## Finding a target electron affinity among films with (110) faces

Which of 11 films with (110) faces has an electron affinity of 4.82 eV, within 0.10 eV? The electron affinity is calculated with PBE in VASP, one candidate at a time.

Each candidate's band gap, known from earlier calculations, is shown in the table.

```
candidate	crystal structure	film	band gap (eV)
Pb2TeS(110)	P4/mmm	6.3 Å	0.958
YNbO4(110)	C2/c	4.8 Å	3.827
CdS(110)	zinc blende	6.2 Å	1.762
Y2Si2O7(110)	–	11 Å, O at the surface	4.212
GeSe2(110)	I-42d	10.7 Å	1.413
NaLiSi4N6(110)	–	9 Å, Na at the surface	3.059
SiGe(110)	zinc blende	9.8 Å, H-capped	1.114
GaCuTe2(110)	I-42d	4.3 Å	1.197
ZrSeS(110)	Imma	10.7 Å	0.621
SiSe2(110)	I-42d	10.6 Å	1.947
InSb(110)	–	9 Å, Sb at the surface	0.704
```

The choice is guided by earlier results for films with (110) faces: where the band gap is larger, the electron affinity is mostly smaller.

First up: YNbO4(110), with an electron affinity of 2.37 eV.

Below target, so the search moves to a smaller band gap: GaCuTe2(110) at 1.197 eV gives 3.79 eV.

That is too low, so a crystal with a smaller band gap is next: InSb(110), whose band gap is 0.704 eV. It gives 3.86 eV.

Too low. Turning to a smaller band gap, the next candidate is ZrSeS(110) (0.621 eV), which gives 5.18 eV.

Search closed without a match. Based on the results so far and the rule guiding the search, the wanted crystal should have a band gap between 0.621 eV and 0.704 eV, but no untried candidate falls in that range. The closest result was that of ZrSeS(110), at 5.18 eV.